The task is to find, among 10 single layers, a crystal with an electron affinity of 3.7 eV to within 0.1 eV. Each candidate is calculated in turn with PBEsol in SIESTA.

Earlier calculations provide the band gap for every candidate, as summarised below.

| candidate | band gap (eV) |
|---|---|
| Sc2Te3 | 0.46 |
| SnPbBr4 | 2.24 |
| InS | 1.96 |
| Cd2Br3Cl | 3.59 |
| PbS | 1.58 |
| BiSbI6 | 2.31 |
| Ga4Te2SeS | 1.53 |
| SbAsTe2Se | 0.72 |
| FeCl3 | 0.29 |
| GeSnSe4 | 0.26 |

Earlier results for single layers show that those with a larger band gap mostly have a smaller electron affinity, and this guided the choice of candidates. The first calculation, for InS, yields 4.5 eV. To bring the result down, we choose a crystal with a larger band gap, BiSbI6 at 2.31 eV, which gives 3.9 eV. With the result too high, the search moves to Cd2Br3Cl, whose band gap of 3.59 eV is larger, and obtains 3.6 eV. This is the crystal that was sought, and the search ends here.